The question is which of 12 crystals that contain magnesium has a density of 3.67 g/cm³, within 0.09 g/cm³. I calculated the density for one candidate at a time, with PET-OMAD-S in UPET. For all candidates, the mean atomic mass is known beforehand:

| candidate | structure | mean atomic mass (u) |
|---|---|---|
| Mg8Te3Se4S | R-3m | 57.8 |
| Mg4CdSe5 | I-4m2 | 60.4 |
| MgZnO2 | Pmmn | 30.4 |
| La6MgGa | P4/mmm | 115.9 |
| CaMg2SbN | P4/mmm | 44.9 |
| MgHgTeSe | R3m | 107.9 |
| MgZn2CdS4 | R3m | 49.5 |
| Mg6Cd2SeS7 | Cm | 42.1 |
| Mg3SiGe2N6 | P31m | 27.5 |
| Mg2CdAsCl3 | P4/mmm | 48.9 |
| Mg6Zn2Te7Se | Imm2 | 78.0 |
| Mg2SiO4 | I4/mmm | 20.1 |

For crystals that contain magnesium, earlier results link the two properties. Those with a higher mean atomic mass mostly have a higher density. I picked candidates on that basis. The search began with Mg6Zn2Te7Se. That gives 5.18 g/cm³. The value is too high. Next came MgZnO2, with a lower mean atomic mass of 30.4 u. That gives 5.29 g/cm³. MgZnO2 took the result further from the target. That shows the mean atomic mass is only a rough guide. With the result too high, we turn to Mg2SiO4, which has a lower mean atomic mass (20.1 u). Result: 3.64 g/cm³. This is the one. The search among the crystals stops here.